## The share of Mg replaced by Zn at which MgO (rock salt) has the wanted entropy at 298 K

Goal: find the share of Mg replaced by Zn at which MgO (rock salt) has an entropy at 298 K of 13.5 J/(K·mol of atoms) (±0.5 J/(K·mol of atoms)). All runs used PBEsol in VASP. Runs are only available at 0, 25, 50, 75 and 100 %.

Starting at 25 %: 16.2 J/(K·mol of atoms). That is too high, and one run doesn't tell which way to go, so I tried 75 %: 21.4 J/(K·mol of atoms).

Wrong way. Going to the other side, 0 % gives 13.7 J/(K·mol of atoms). Close enough to 13.5 J/(K·mol of atoms), so that ends the search after three runs.